### Search among crystals of space group Pmm2 for a target longitudinal speed of sound

Question: which of 11 crystals of space group Pmm2 has a longitudinal speed of sound of 4.969 km/s, within 0.100 km/s? The longitudinal speed of sound is calculated with MACE-MPA-0 in MACE, one candidate at a time. Known mean atomic mass for each candidate:

| candidate | mean atomic mass (u) |
|---|---|
| CoNi2Cu | 59.97 |
| GaTlAsP | 95.00 |
| TaMoN2 | 76.23 |
| Zn5Pt3 | 114.02 |
| Fe2Ni4PdPt | 81.00 |
| In3Cu3Sb2 | 97.33 |
| Fe3Co5 | 57.78 |
| SrCaHf2O6 | 58.07 |
| Co6NiRh | 64.40 |
| TaCd2SbAs4 | 103.40 |
| CrFeNiPt | 90.40 |

For crystals of space group Pmm2, earlier results indicate that the longitudinal speed of sound is mostly lower where the mean atomic mass is higher. The search uses this to decide which candidate to try.

1. GaTlAsP is calculated first. It gives 3.744 km/s.
2. Below the target. A lower mean atomic mass is needed, so TaMoN2 comes next, with 76.23 u. Its result is 7.215 km/s.
3. By a straight line through the two latest results, the target lies near a mean atomic mass of 88.38 u. CrFeNiPt is closest among the rest, at 90.40 u, and gives 4.938 km/s.

That matches 4.969 km/s. Search done after three runs.